### Searching over the biaxial strain in the (0001) plane to reach a target minimum direct gap for Sc2InN3 (P-3m1)

Our goal was a minimum direct gap of 2.104 eV, within 0.006 eV, for Sc2InN3 (P-3m1). The question was which biaxial strain in the (0001) plane gave this, and we found out by calculation with LDA in the unnamed code. We restricted ourselves to 0, +1, +2 and +3 %, because no calculations could be carried out at any other setting.

We began with a run at 0 %, which gave 2.026 eV.

We had started at one end of the range, and the result there was already too low. Because no setting lay further out on that side, the search could only continue in the other direction. The next run used +1 % and returned 2.107 eV. The run at +1 % gave 2.107 eV, which met the target. In total we made two runs.